Which of the films with (010) faces has the wanted ionisation energy

Goal: an ionisation energy of 7.29 eV, to within 0.10 eV. The candidates are 13 films with (010) faces. r2SCAN calculations in the unnamed code are run for one at a time. Each candidate has a known mean nearest-neighbour distance. These values come from earlier calculations and are listed below.

| candidate | crystal structure | film | mean nearest-neighbour distance (Å) |
|---|---|---|---|
| LaTaO4(010) | C2/c | 17.1 Å | 1.964 |
| RuPSe(010) | P2_1/c | 5.9 Å | 2.309 |
| Na2HfZnO4(010) | C2/m | 7.8 Å | 2.076 |
| ZrGeO4(010) | Cmmm | 6.7 Å | 1.899 |
| SnPb4Te2S3(010) | I4mm | 12.5 Å | 2.822 |
| Al5Ga5In5Sb6As9(010) | – | 10 Å, Sb at the surface | 2.520 |
| GaInAsP(010) | Cm | 8.2 Å | 2.418 |
| Sc4AlInN6(010) | C2/m | 14.0 Å | 2.114 |
| VTlO3(010) | Pbcm | 21.9 Å | 1.902 |
| AlIn4Sb5(010) | Cm | 9.1 Å | 2.762 |
| SrSO3(010) | P2_1/m | 15.7 Å | 1.738 |
| Mg4ZnO5(010) | Immm | 4.2 Å | 2.099 |
| Nb2O5(010) | Pmmn | 19.3 Å | 1.857 |

We can use a trend here. Earlier results for films with (010) faces show that the ionisation energy is mostly lower where the mean nearest-neighbour distance is larger. This points to the next candidate.

First up: ZrGeO4(010), with an ionisation energy of 7.80 eV. The value is above the target. Next is Na2HfZnO4(010), with a larger mean nearest-neighbour distance of 2.076 Å. It gives 4.25 eV. Linear estimate: mean nearest-neighbour distance near 1.924 Å. Of the remaining crystals, VTlO3(010) is closest (1.902 Å). The calculation gives 7.23 eV. This is close enough to 7.29 eV. The answer is VTlO3(010), with 7.23 eV, after three runs.